**Searching over the biaxial strain in the (110) plane for a chosen mean nearest-neighbour distance of V3Co (Pm-3n)**

At what biaxial strain in the (110) plane does V3Co (Pm-3n) get a mean nearest-neighbour distance of 2.3711 Å, within 0.0030 Å? Calculations with PET-OMat-S in UPET 0.3.1 answer that. Keep in mind that calculations could only be done for -2, -1, 0, +1 and +2 %.

Starting at -2 %, the result is 2.3654 Å.

So far the result is too low, and stretching a crystal usually moves its atoms apart. That points to 0 %, and running it gave 2.3922 Å.

Since -2 % and 0 % bracket the target, I tried -1 %, which lies between them, and got 2.3786 Å.

Neither -2 % nor -1 % gets within tolerance, although 2.3711 Å lies between their results and no setting sits between them. Best of the two is -2 % with 2.3654 Å. Linear interpolation suggests the target corresponds to about -1.6 %.